Which crystal fits? A target ionisation energy among films with (100) faces

Which of 8 films with (100) faces has an ionisation energy of 7.9 eV, within 0.1 eV? We calculate the ionisation energy for one candidate at a time. Each run uses LDA in Quantum ESPRESSO 7.5. These calculations start from structures relaxed with PBEsol.

The band gap of each candidate was calculated earlier. The next table gives these values.

```
candidate,crystal structure,film,band gap (eV)
HfO2(100),rutile,4.8 Å,4.205
Zr3S2O4(100),–,"8 Å, S at the surface",1.254
GeTe(100),–,"12 Å, Ge at the surface",0.441
Si5Ge(100),Imm2,"7.8 Å, H-capped",1.088
Hf5Se2O8(100),–,"12 Å, Se at the surface",0.236
YTaO4(100),P2_1,15.3 Å,2.820
Si4C(100),I-4m2,3.5 Å,0.187
Al2O3(100),C2/m,22.9 Å,4.306
```

For films with (100) faces, earlier results link two properties. A larger band gap mostly comes with a higher ionisation energy. We pick candidates with this in mind.

We begin with Si5Ge(100), which gives 4.8 eV.

We are below the target. Next is HfO2(100), with a larger band gap of 4.205 eV. Its result is 7.9 eV.

The tolerance is met. We have found the crystal we were looking for.